**Search for the biaxial strain in the (0001) plane that sets the minimum direct gap of Al3Ga5Se8 (P3m1)**

Using r2SCAN in VASP 6.6.1, runs at several settings of the biaxial strain in the (0001) plane are made until the minimum direct gap of Al3Ga5Se8 (P3m1) lies within 0.04 eV of 0.99 eV. Structural relaxation was done separately, with PBE+D3(BJ), before these calculations. Calculations are available only at 0, +1, +2 and +3 %.

A first calculation at 0 % gives 1.71 eV. The value from the first run, at the end of the range, is too high. The search therefore continues on the one remaining side with +1 %, which yields 1.47 eV.

A straight line through the two latest runs meets the target at roughly +3.0 %. The next run is therefore at +3 %, the nearest available setting, giving 1.00 eV. The target value 0.99 eV is reached within the tolerance, which ends the search.